Among 15 point defects in crystals that contain sulfur, I'm looking for one whose change in volume per atom comes to −1.4 %, within 0.2 %. Method: SevenNet-0 in SevenNet 0.13.0, one candidate per run. We already have the distance to the site's neighbours for all candidates from earlier calculations:

| candidate | crystal structure | defect | mean distance to neighbours (Å) |
|---|---|---|---|
| BaAl2Se2S2 | Cccm | O-doped, cell of 28 atoms | 1.78 |
| Cu2ZnSnS4 | I-4 | Cr-doped, cell of 32 atoms | 2.27 |
| Li2ZnSnS4 | I-4 | Ga-doped, cell of 32 atoms | 2.31 |
| ZrSn3S8 | R-3m | Se-doped, cell of 24 atoms | 2.71 |
| CdPb2SeS2 | P3m1 | Bi-doped, cell of 24 atoms | 2.91 |
| PtS | P4_2/mmc | Cl-doped, −0.75% biaxial strain in the (001) plane, cell of 32 atoms | 2.54 |
| NaBiS2 | R-3m | Cl-doped, cell of 28 atoms | 3.03 |
| Pb2SeS | R-3m | I-doped, cell of 28 atoms | 3.34 |
| HgS | zinc blende | N-doped, cell of 32 atoms | 2.20 |
| BaZrS3 | Pnma | 25% Bi | 2.75 |
| CuS | P4_2/mmc | Li-doped, cell of 32 atoms | 2.45 |
| Zn3SeS2 | P3m1 | As-doped, cell of 24 atoms | 2.41 |
| Al2CS | R3m | Br-doped, cell of 28 atoms | 2.58 |
| ZnS | zinc blende | As-doped, cell of 32 atoms | 2.41 |
| AlInS3 | R32 | Ge-doped, cell of 30 atoms | 2.55 |

Past results on point defects in crystals that contain sulfur point one way. A larger distance to the site's neighbours usually comes with a larger change in volume per atom, and that helps decide what to try.

Li-doped CuS goes first and comes out at 1.0 %. That's too high, so next is a crystal with a smaller distance to the site's neighbours: O-doped BaAl2Se2S2, at 1.78 Å. It gives −1.9 %. The result is below the target, so the next candidate should have a larger distance to the site's neighbours. N-doped HgS has 2.20 Å and comes out at −2.9 %. Against the rule of thumb, N-doped HgS moved away from the target. Distance to the site's neighbours is a guide, not the whole story. Since the value is too low, a larger distance to the site's neighbours is needed. As-doped Zn3SeS2, with 2.41 Å, gives 1.4 %. The last two results, joined by a straight line, point to a distance to the site's neighbours of about 2.27 Å. Among the candidates left, Cr-doped Cu2ZnSnS4 is nearest, with 2.27 Å, and gives −2.1 %. A linear estimate from the two most recent results suggests a distance to the site's neighbours of approximately 2.30 Å. The nearest remaining candidate is Ga-doped Li2ZnSnS4, with 2.31 Å, which yields −1.3 %. That matches the target of −1.4 %, and the search is done after six runs.